# Search among crystals that contain ruthenium for a target formation energy

The aim is to find, among 9 crystals that contain ruthenium, one with a formation energy of -0.3839 eV/atom, within 0.0500 eV/atom. Candidates are calculated one at a time with PBEsol in CP2K. Known values of mean atomic mass for all candidates are as follows.

```json
[
  {"candidate": "Ni2PtRu3 (Cmmm)", "mean atomic mass (u)": 102.6},
  {"candidate": "Ni3RuSi3Ge (R3)", "mean atomic mass (u)": 54.3},
  {"candidate": "RhRu (CsCl type)", "mean atomic mass (u)": 102.0},
  {"candidate": "Co2RuSi6 (Immm)", "mean atomic mass (u)": 43.0},
  {"candidate": "Ni3RuSi4 (Pm)", "mean atomic mass (u)": 48.7},
  {"candidate": "Ga3Ru2 (P6_3/mmc)", "mean atomic mass (u)": 82.3},
  {"candidate": "AgRu (P4/mmm)", "mean atomic mass (u)": 104.5},
  {"candidate": "Co3RuSi8 (C2/m)", "mean atomic mass (u)": 41.9},
  {"candidate": "RuSiO4 (I4_1md)", "mean atomic mass (u)": 32.2}
]
```

Earlier results for crystals that contain ruthenium show that those with a higher mean atomic mass mostly have a higher formation energy, and this guides the choice.

First, Co3RuSi8 is calculated, giving -0.4411 eV/atom. Too low. Next comes Co2RuSi6, whose mean atomic mass is higher at 43.0 u, and it gives -0.4096 eV/atom. The target of -0.3839 eV/atom is met by Co2RuSi6, with -0.4096 eV/atom, after two runs.